# Finding the strain along [0001] under uniaxial stress that gives CrSi2 (P6_422) a chosen volume per atom

The strain along [0001] under uniaxial stress is adjusted until the volume per atom of CrSi2 (P6_422) lies within 0.020 Å³ of 11.449 Å³. Each run uses PBEsol as implemented in VASP. The calculations are available only at the following settings: -2.4, -1.2, 0, +1.2 and +2.4 %.

The initial setting is 0 %. It gives 11.589 Å³.

It is known that stretching a crystal usually gives it more volume. With the current value too high, this fixes the side on which the next setting lies. The run at -1.2 % gave 11.511 Å³.

Following a straight line through the two latest results, the target should lie near -2.2 %. The run is made at -2.4 % and yields 11.438 Å³.

The result meets the target of 11.449 Å³ within the tolerance. No further run is needed, and the search ends after three runs.